Goal: a minimum direct gap of 0.49 eV, within 0.10 eV, among 10 crystals of space group P-4m2. One candidate per run, calculated with revPBE in FLEUR MaX-R8.1. All calculations use structures relaxed earlier with PBE.

Each candidate is listed with its known mean atomic mass:

```
candidate,mean atomic mass (u)
LaTaO4,63.98
ScTaO4,48.32
Cd2TeSe,107.85
Al2GaInSb4,90.69
HfGeO4,52.52
SiGe3,61.49
ScNbO4,33.64
YTaO4,55.64
GaAlP2,39.66
Ti2Pt2SiGe,97.77
```

Among crystals of space group P-4m2, earlier results show that a higher mean atomic mass mostly goes with a smaller minimum direct gap. This guides the choice of candidates.

The search starts with GaAlP2, whose minimum direct gap comes out as 1.78 eV. This is too high, so the next candidate has a higher mean atomic mass: LaTaO4, with 63.98 u. It gives 2.76 eV. The result for LaTaO4 moved away from the target, against the rule of thumb, so mean atomic mass is not all that counts. The search continues. Since the value is too high, the next candidate is Cd2TeSe, whose mean atomic mass is higher (107.85 u). Result: 0.55 eV. With this crystal the target 0.49 eV is met, and the search ends after three runs.